## Candidates for a given formation energy from crystals that contain lithium

The question is which of 12 crystals that contain lithium has a formation energy of -1.933 eV/atom, within 0.080 eV/atom. The formation energy is calculated one candidate at a time with PBEsol in Quantum ESPRESSO. Earlier calculations provide one volume per atom per candidate. The table lists these values.

| candidate | structure | volume per atom (Å³) |
|---|---|---|
| Ba3LiN | P6_3/mmc | 38.814 |
| Li2ZnGeTe2Se2 | P1 | 25.851 |
| Li2HClO | Pnma | 14.468 |
| Li4IN | R-3m | 15.269 |
| LiIn2CuF8 | C2/m | 12.998 |
| LiVMnF6 | P4_2nm | 11.450 |
| Sr2LiAuO4 | P4/mmm | 13.658 |
| Li5In3O4 | C2/m | 13.266 |
| LiAu3 | Cu3Au type | 15.796 |
| Li2Mg | cubic Laves | 19.688 |
| Na2LiCuS2 | P-6m2 | 17.391 |
| LiGaPdF6 | P-31c | 11.371 |

Earlier results indicate a rule for crystals that contain lithium. Those with a larger volume per atom mostly show a higher formation energy. The search relies on this rule.

The search begins with Li4IN, which gives a formation energy of -0.725 eV/atom. The target is lower than this result. A candidate with a smaller volume per atom is therefore chosen. LiGaPdF6, at 11.371 Å³, gives -2.117 eV/atom. The target is estimated at a volume per atom of about 11.886 Å³ by a straight line through the last two points, and LiVMnF6, with 11.450 Å³, is the closest remaining choice. It gives -2.686 eV/atom. The result for LiVMnF6 runs against the rule. Clearly volume per atom is not the only factor. Since the result is too low, Sr2LiAuO4 is chosen for its larger volume per atom (13.658 Å³). It gives -1.974 eV/atom. This is the crystal that was looked for. No further candidates need to be checked.